# Finding the pressure that gives ZrO2 (fluorite) the wanted volume per atom

Using MACE-MPA-0 in MACE, we look for the pressure at which ZrO2 (fluorite) reaches a volume per atom of 11.15 Å³, allowing 0.03 Å³ either way. The available settings are 0, 3, 6, 9 and 12 GPa, and no others can be run.

Our first run is at 0 GPa, with a result of 11.44 Å³. Given that pressure lowers the volume per atom, and with the last value too high, the search moves on to 3 GPa. That run gives 11.29 Å³. The last two runs, joined by a straight line, point to about 5.8 GPa. So we take 6 GPa, the closest available setting, which gives 11.16 Å³. This is close enough to the target of 11.15 Å³, which ends the search after three runs.